You vary the share of Cd replaced by Zn for CdO (rock salt) until its volume per atom comes to 11.550 Å³ within 0.200 Å³. The calculations run in VASP with PBEsol. For this task, you pick your runs from 0, 25, 50, 75 and 100 % and from nothing else.

A first calculation at 100 % gives 9.761 Å³. Since the first run sits at an end of the available range and falls short of the target, the search continues on the one side that is left. The next run uses 75 % and gives 10.749 Å³. From a linear estimate, the target lies at about 55 %. You run the nearest setting, 50 %, which gives 11.605 Å³. With this result the search is complete.